## Search for the pressure that gives Y2GaInO6 (P-6m2) the wanted minimum direct gap

The aim is to find the pressure at which Y2GaInO6 (P-6m2) has a minimum direct gap of 2.882 eV (within 0.010 eV), using LDA calculations carried out with SIESTA. At 0, 1.5, 3 and 6 GPa, and at no other setting, runs could be performed.

At 0 GPa, the initial value is 2.679 eV. The first run was made at one end of the available range, and its result was too low. Only settings on one side of it therefore remain, and the next run uses 1.5 GPa, which gives 2.731 eV.

Next, 6 GPa is chosen as the available setting nearest to 5.9 GPa, where a straight line through the last two results meets the target. It gives 2.887 eV. The result meets the target of 2.882 eV within the tolerance, which ends the search.